# Choice of the share of P replaced by As for a wanted volume per atom in InP (zinc blende)

For InP (zinc blende), a volume per atom of 27.262 Å³ is wanted, within 0.100 Å³. The share of P replaced by As that gives it is found from PET-OMAD-S calculations in UPET 0.3.1. Calculations can be carried out at 0, 25, 50, 75 and 100 %, and at no other settings.

First, 25 % is tried. It gives 26.089 Å³. Too low a value is obtained. One run does not show the direction. A second run is therefore made at 50 %, with 26.783 Å³.

The target is placed at about 67 % by a straight line through the last two runs. The run at 75 %, the nearest setting, gives 27.520 Å³. The target of 27.262 Å³ is bracketed by 50 % and 75 %. These settings are neighbours, so nothing lies between them. Neither result is within the tolerance. 75 % gives the closest value, 27.520 Å³. The estimate from a straight line between the two is about 66 %.